Using VASP 6.6.1 with r2SCAN, the minimum direct gap is calculated for candidates from 12 crystals of space group I4/m that contain oxygen, one at a time, until one reaches 4.64 eV within 0.10 eV. Note on method: the structures were relaxed with PBE ahead of, and independently of, the calculations reported here. The search is guided by the mean atomic mass, which is already known for all candidates:

| candidate | mean atomic mass (u) |
|---|---|
| Sr2ZrHfO6 | 54.1 |
| Sr2ZrSnO6 | 48.1 |
| HfSnPb2O6 | 80.8 |
| La2SnPbO6 | 70.0 |
| Ca2HfSnO6 | 47.3 |
| HfCd2SnO6 | 61.8 |
| Sr2HfSnO6 | 56.8 |
| Mg2HfSnO6 | 44.2 |
| Sr2BiAsO6 | 55.5 |
| Sr2HfTiO6 | 49.8 |
| Sr2HfPbO6 | 65.7 |
| Sr2MgWO6 | 47.9 |

Among crystals of space group I4/m that contain oxygen, a higher mean atomic mass has mostly gone with a smaller minimum direct gap in earlier results. This trend is used to choose which candidate to try.

First to be calculated is Sr2BiAsO6, with a minimum direct gap of 2.77 eV. With the value below the target, a candidate with a lower mean atomic mass is needed, and Ca2HfSnO6 (47.3 u) gives 4.71 eV. The result is within tolerance of the target, which identifies this as the crystal sought.